Which of 9 crystals that contain lead has a band gap of 1.329 eV, within 0.080 eV? We calculate the band gap one candidate at a time with PBE in FLEUR. The crystal structures used here had been relaxed beforehand with a different method, LDA.

The candidates and their known mean atomic mass are listed below.

```
candidate                  mean atomic mass (u)
CsPbBr2Cl (P4/mmm)                       107.07
BaZr2PbO6 (Pmm2)                          62.30
LiLaTi4Pb2O12 (I4/mmm)                    47.19
PbS (rock salt)                          119.63
AlPtPb (Imma)                            143.09
BaPbO3 (cubic perovskite)                 78.51
TaPb2BiO6 (Fm-3m)                         90.03
FePb2I6 (Fm-3m)                          136.85
Mn2Al2GePb (P4mm)                         73.94
```

Earlier results for crystals that contain lead show that those with a higher mean atomic mass mostly have a smaller band gap, and this guided the choice of candidates.

Starting with BaZr2PbO6, the calculated band gap is 3.537 eV. The value exceeds the target, so the next candidate has a higher mean atomic mass. This is PbS, with 119.63 u, and it gives 0.200 eV. A linear estimate from the last two results places the target near a mean atomic mass of 100.23 u, so we take CsPbBr2Cl, the closest remaining candidate at 107.07 u, which yields 1.380 eV. That places it within the tolerance, and the search concludes after three runs.